## Tuning the transverse strain of NiWO4 (P2/c) by strain along [100] under uniaxial stress

At which strain along [100] under uniaxial stress does the transverse strain of NiWO4 (P2/c) reach 0.9 %, within 0.1 %? CHGNet 0.3.0 calculations in the chgnet package answer this. The answer is limited to the computed settings, which are -2.4, -1.2, +1.2 and +2.4 %.

First run: +2.4 %, giving −0.8 %.

So far the value is too low. It is known that a crystal that is stretched in one direction usually shrinks across it. Accordingly +1.2 % is tried next and yields −0.4 %.

A linear estimate through the last two points gives about −2.7 %, so the next run is at −2.4 %. It yields 0.8 %.

This value is close enough to 0.9 %, so no further runs are needed. Total: three runs.